### Searching films with (010) faces for a target ionisation energy

Which of 11 films with (010) faces has an ionisation energy of 5.98 eV, within 0.09 eV? We answer this one candidate at a time. Each calculation uses PBE in GPAW. The mean nearest-neighbour distance of every candidate is known from earlier calculations. It is shown below.

```
candidate            crystal structure                    film  mean nearest-neighbour distance (Å)
Al4As3F3(010)                       Cm                   4.0 Å                                2.044
GeSnO4(010)                       Cmmm                  10.0 Å                                1.957
ZrHfSe4(010)                    P2_1/m                   4.0 Å                                2.543
Al3Ga3Bi2SbAs3(010)                 Cm                  12.8 Å                                2.551
ScNbSi2(010)                    Pmn2_1                  13.9 Å                                2.517
CuSbSe2(010)                      Pnma                  10.1 Å                                2.439
KInI2(010)                           –  12 Å, K at the surface                                3.351
AlAgSeS(010)                        Cc                   8.3 Å                                2.372
Ga2Te3(010)                         Cc                  19.3 Å                                2.620
Ge5Te4S(010)                        Cm                   8.3 Å                                2.687
CuBiTeSe(010)                   Pmc2_1                   8.7 Å                                2.535
```

Earlier results for films with (010) faces show a pattern. Those with a larger mean nearest-neighbour distance mostly have a lower ionisation energy. This guides the choice.

1. We start with KInI2(010). The result is 3.70 eV.
2. The value is too low. We choose Ge5Te4S(010), whose mean nearest-neighbour distance is smaller, at 2.687 Å. It returns 4.82 eV.
3. Draw a straight line through the last two points. It meets the target near a mean nearest-neighbour distance of 1.999 Å. GeSnO4(010) is closest, at 1.957 Å, and yields 7.16 eV.
4. The last two results define a straight line. It reaches the target at a mean nearest-neighbour distance of roughly 2.325 Å. The nearest candidate left is AlAgSeS(010), at 2.372 Å, which gives 5.73 eV.
5. Too low. The next candidate needs a smaller mean nearest-neighbour distance. We take Al4As3F3(010), at 2.044 Å. The result is 5.92 eV.

This crystal meets the target of 5.98 eV. The search stops here.